**The volume per atom of La2Pt3Ru3B4 (P6/mmm) as a function of biaxial strain in the (10-10) plane, with a search for a target value**

At which biaxial strain in the (10-10) plane does the volume per atom of La2Pt3Ru3B4 (P6/mmm) reach 13.48 Å³, within 0.02 Å³? I answer this with PBEsol calculations in Quantum ESPRESSO. The available settings are -3, -2, -1 and 0 %, and I have no runs between them.

I start at 0 %, which gives 13.75 Å³.

The last result was too high. Since stretching a crystal usually gives it more volume, the target lies toward -2 %, and that run gave 13.49 Å³. It meets the target of 13.48 Å³ within the tolerance, so I made no further runs.